The question was at which strain along [100] under uniaxial stress the band gap of Al3B5N8 (Cm) reached 3.86 eV, within 0.01 eV. It was answered with r2SCAN calculations in VASP. Runs were available for -2, -1, 0, +1 and +2 %, and only for these.

The search began at 0 %, which gave 3.84 eV.

The value was below the target. With one run only the direction was unknown, so -2 % was tried next, giving 3.69 eV.

The step had moved away from the target. The next run was therefore at +1 %, on the other side, and gave 3.86 eV.

Since this met the target within the tolerance, the search was complete after three runs.

The runs described above are listed below in the order in which they were carried out.

| strain (%) | band gap (eV) |
|---|---|
| 0 | 3.84 |
| -2 | 3.69 |
| 1 | 3.86 |